For Au (fcc), runs with PET-OMAD-S in UPET search for the share of Au replaced by Ag that brings the longitudinal speed of sound to 3.24 km/s, within 0.04 km/s. Runs are possible only at 0, 25, 50, 75 and 100 %.

With 0 % as the starting point, the value is 3.09 km/s. Too low: that was the outcome of the first run, made at the end of the available range. With the search now confined to one side, 25 % is tried next and gives 3.26 km/s. The target of 3.24 km/s is met within the tolerance, and the search is complete after two runs. By interpolation, the setting for exactly 3.24 km/s is roughly 22.1 %.